The goal is a crystal with a minimum direct gap of 2.21 eV. A deviation of up to 0.06 eV is accepted. There are 11 crystals that contain tin to choose from. We calculate them one by one with vdW-DF-C09 in SIESTA.

The following table lists the volume per atom of the candidates. All values come from earlier calculations.

| candidate | structure | volume per atom (Å³) |
|---|---|---|
| ZrHf2SnO8 | P1 | 11.76 |
| Si3SnO8 | C2/m | 9.00 |
| CdMoSnO6 | P312 | 12.71 |
| Sr2TiSnO6 | I4/m | 12.60 |
| SnPbO2 | P4/nmm | 19.05 |
| Na2SnH6O6 | R-3 | 9.20 |
| SrHfSnPbO6 | P4/mmm | 13.87 |
| CdSn5O6 | P4mm | 17.33 |
| CaTiSnPbO6 | F-43m | 12.71 |
| MgSn3O4 | I4mm | 17.27 |
| SrTiSnPbO6 | P4/mmm | 12.92 |

In earlier results for crystals that contain tin, the volume per atom and the minimum direct gap mostly move in opposite directions. A larger volume per atom thus points to a smaller minimum direct gap. This guides the choice.

1. The first candidate is Sr2TiSnO6. Its minimum direct gap comes out at 2.90 eV.
2. This is too high. So a crystal with a larger volume per atom is next: SrHfSnPbO6, with a volume per atom of 13.87 Å³. It gives 2.01 eV.
3. The last two results define a straight line. It meets the target at a volume per atom of about 13.58 Å³. SrTiSnPbO6, at 12.92 Å³, is nearest among those left. It yields 2.38 eV.

No crystal was found. The window for the volume per atom was 12.92 Å³ to 13.87 Å³. This window follows from the data and from the rule behind the search. None of the untried candidates falls inside it. The closest result was 2.38 eV, for SrTiSnPbO6.